The aim here is to find at which biaxial strain in the (100) plane the Fermi velocity of ZrS (P4/nmm) comes to 5.33 ×10⁵ m/s, within 0.03 ×10⁵ m/s. I answer this with PBE calculations in VASP 6.6.1. Calculations can be carried out only at the following settings: -1, 0, +1 and +2 %.

I started the search at +2 %, which gave 4.78 ×10⁵ m/s.

My first run, at an end of the range of settings, fell short of the target. With every remaining setting on one side of it, I continued with +1 % and obtained 4.89 ×10⁵ m/s.

The last step moved in the right direction but not far enough, so I went on to 0 %, which gave 5.09 ×10⁵ m/s.

A linear estimate from the last two runs places the target near -1.2 %. I therefore ran at -1 %, the closest setting available, and obtained 5.33 ×10⁵ m/s.

The result agrees with the target within the tolerance, and the search was complete after four runs.